# Finding the pressure at which Re (hcp) reaches a target lattice parameter c

At which pressure the lattice parameter c of Re (hcp) comes to 4.425 Å, within 0.002 Å, is settled here by calculations with PBEsol in GPAW 26.7.0. Within this work, runs are possible at 0, 2.5, 5, 7.5 and 10 GPa and at no other settings.

The first run, at 2.5 GPa, gives 4.431 Å.

It is known that pressure usually shortens the lattice parameters. With the present value too high, the next run therefore uses 7.5 GPa, which yields 4.413 Å.

Drawing a straight line through the last two results puts the target at about 4.2 GPa, so the next run is at 5 GPa, the nearest setting available. It gives 4.422 Å.

No setting reaches the target. The neighbouring settings 2.5 GPa and 5 GPa give results on either side of 4.425 Å, but neither lies within the tolerance. The closer of the two is 5 GPa, with 4.422 Å. A straight line between the two results reaches the target at about 4.2 GPa.